Calculations with PBEsol+D4 in the unnamed code were used to determine the biaxial strain in the (10-10) plane at which the density of Ga2InAs3 (P3m1) reaches 5.447 g/cm³, within 0.010 g/cm³. No settings other than -0.8, 0, +0.8 and +1.6 % were considered in the calculations.

The first run, at 0 %, gives 5.530 g/cm³. The next run used +0.8 %, which gave 5.475 g/cm³. This setting was chosen on the side indicated by physics, since stretching a crystal usually lowers its density and the preceding value was too high. The direction of the last step was correct, but the step was too small. A run at +1.6 %, further in the same direction, gives 5.418 g/cm³. No setting met the tolerance. The target 5.447 g/cm³ lies between the results for the neighbouring settings +0.8 % and +1.6 %, but neither result falls within the tolerance. The closest result, 5.475 g/cm³, was obtained with +0.8 %. A linear interpolation between the two results reaches the target at about +1.19 %.